**Screening crystals that contain hydrogen for a target volume per atom**

This brief records a search among 9 crystals that contain hydrogen for a volume per atom of 45.418 Å³ (tolerance 0.300 Å³). Each candidate is calculated in turn with SIESTA at the BLYP level.

The candidates and their mean atomic mass, which is already known, are given below.

```
candidate  structure  mean atomic mass (u)
Cs2HI         P4/mbm                 98.43
ZrV2H4        I4_1/a                 28.16
InHO            Fddd                 43.94
ZrHClO          Pmm2                 35.92
Li2AgH3         C2/m                 20.80
HfHClO          Pmm2                 57.74
NiH        rock salt                 29.85
ZrHfV4H8         I-4                 34.40
TiHClO          Pmm2                 25.08
```

Earlier results for crystals that contain hydrogen show that those with a higher mean atomic mass mostly also have a larger volume per atom. This relation guides the choice of the next candidate.

HfHClO is calculated first. Its volume per atom is 15.413 Å³.

The last value being too low, Cs2HI follows, with a higher mean atomic mass of 98.43 u. It returns 45.530 Å³.

This candidate satisfies the target within the tolerance, which completes the search after two runs.